Finding the pressure at which BeO (wurtzite) has the desired minimum direct gap

The aim is to find the pressure at which the minimum direct gap of BeO (wurtzite) comes to 7.91 eV, within 0.04 eV. Calculations with WC in GPAW 26.7.0 are used for this. The structures used were those relaxed previously with PBEsol, a separate method. Only the settings 0, 5, 10 and 20 GPa are available for runs.

The initial run at 0 GPa gives a value of 7.46 eV. Since the first run was made at an extreme setting and returned a value that was too low, the search can continue in one direction only. The next run used 10 GPa and gave 7.92 eV. The target is 7.91 eV, and this result falls within the tolerance. The search ends after two runs. By interpolation between the runs, the exact value of 7.91 eV corresponds to about 9.78 GPa.